# Picking out one of the crystals that contain arsenic by its volume per atom

Among 9 crystals that contain arsenic, I'm looking for one whose volume per atom comes to 31.8 Å³, within 0.5 Å³. Method: r2SCAN in the unnamed code, one candidate per run.

The candidates, with their mean atomic mass, which is known already:

```
candidate    structure  mean atomic mass (u)
AlInSbAs          P3m1                  84.6
Al2AsP           P-3m1                  40.0
In2BiAs          P-4m2                 128.4
In4AsP3            R3m                  78.4
In4Bi3As         P-43m                 145.1
Ga2In2Sb3As        R3m                 101.2
In2BAsP2            Cm                  62.9
In2SbAs          P-4m2                 106.6
InAs          wurtzite                  94.9
```

For crystals that contain arsenic, previous results show the volume per atom is mostly larger where the mean atomic mass is higher. We use this to pick the next candidate.

First candidate: In2BAsP2. Its volume per atom comes out at 21.0 Å³. The result is below the target, so the next candidate should have a higher mean atomic mass. In2BiAs has 128.4 u and comes out at 33.3 Å³. The result is above the target, so the next candidate should have a lower mean atomic mass. In2SbAs has 106.6 u and comes out at 31.8 Å³. That matches the target of 31.8 Å³, and the search is done after three runs.